The question addressed here is which thickness of a film with (10-10) faces gives SiC (NiAs type) a mean nearest-neighbour distance of 2.005 Å, to within 0.002 Å. Runs are carried out with PET-OMat-S in UPET 0.3.1. The set of permitted settings is limited to 4.9, 7.4, 9.9 and 12.4 Å, and any run must use one of these.

Run one is made at 7.4 Å and gives 1.986 Å.

Since the result falls short of the target and one run alone cannot indicate the direction, a second run at 4.9 Å is made. This gives 1.964 Å.

That moved away from the target, so the search turns round to 9.9 Å, giving 1.997 Å.

The step helped but fell short, and so 12.4 Å, beyond it, is tried next. It gives 2.006 Å.

The result is within tolerance, which concludes the search.